At which biaxial strain in the (001) plane does the volume per atom of Ti2Nb2MoN5 (Cm) come to 10.202 Å³, within 0.020 Å³? We answer this with PBEsol calculations in VASP. Runs are available at 0, +1.2, +2.4 and +3.6 % and at no other setting.

We start at 0 % and obtain 9.896 Å³. It is known that stretching a crystal usually gives it more volume. As the present result is too low, the search continues with +1.2 % and finds 10.043 Å³. From the last two runs, a linear estimate puts the target at about +2.5 %. The run at +2.4 %, the nearest available setting, returns 10.189 Å³. The value is close enough to the target, so the search concludes after three runs.